This search sought the biaxial strain in the (001) plane giving BaSrCuO3 (Imm2) a density of 6.08 g/cm³, within 0.01 g/cm³. All runs used PBEsol with SIESTA 5.4.2. Runs were possible only at -2.25, -1.5, -0.75 and 0 %.

At 0 %, the first run gave 5.96 g/cm³. It is known that stretching a crystal usually lowers its density. Because the current value was too low, -0.75 % was chosen next. It gave 6.02 g/cm³.

A straight line through the last two runs reached the target at about -1.50 %. The nearest available setting, -1.5 %, gave 6.08 g/cm³. This was close enough to 6.08 g/cm³ to end the search. In total it took three runs.